Using PBEsol in VASP, we look for the pressure that gives Li8PtO6 (R-3) a density of 4.78 g/cm³, within 0.02 g/cm³. For this question the available settings are 0, 2.5, 5 and 10 GPa, and the answer must be drawn from among them.

The first run, at 0 GPa, gives 4.57 g/cm³. It helps here to recall that pressure raises the density. The value obtained so far is too low, so the next run uses 2.5 GPa, on the side this indicates, and yields 4.67 g/cm³.

By a linear estimate from the two latest runs the target lies at about 5.3 GPa, so the next run is made at 5 GPa, the nearest setting available. It gives 4.77 g/cm³. This lies within the tolerance of the target, so the search ends after three runs.